To find a crystal among 9 crystals that contain copper whose Debye temperature is 372.43 K, within 4.00 K, we run PW91 calculations in SIESTA 5.4.2 for one candidate at a time.

Earlier calculations provide the mean nearest-neighbour distance of each candidate, and we list these values here.

```
candidate,structure,mean nearest-neighbour distance (Å)
Cu3Au,Cu3Au type,2.6731
Cu3Pt,Cu3Au type,2.6351
ZrCu,CsCl type,2.8201
CuAg5Sn2,Pmm2,2.9221
Ta2Cu,P4/mmm,2.5995
Cu3Pd,Cu3Au type,2.6222
FeCu,P4/mmm,2.5227
Al2CuAg,Imm2,2.6669
NiCu3,Cu3Au type,2.5343
```

In earlier results for crystals that contain copper, the mean nearest-neighbour distance and the Debye temperature mostly move in opposite directions, those with a larger mean nearest-neighbour distance having a lower Debye temperature. We follow this trend in choosing.

For Ta2Cu, the first candidate, the result is 253.48 K. That falls short, so a crystal with a smaller mean nearest-neighbour distance is next. For FeCu, with a mean nearest-neighbour distance of 2.5227 Å, we find 370.10 K. This crystal is the one we were looking for, found after two runs.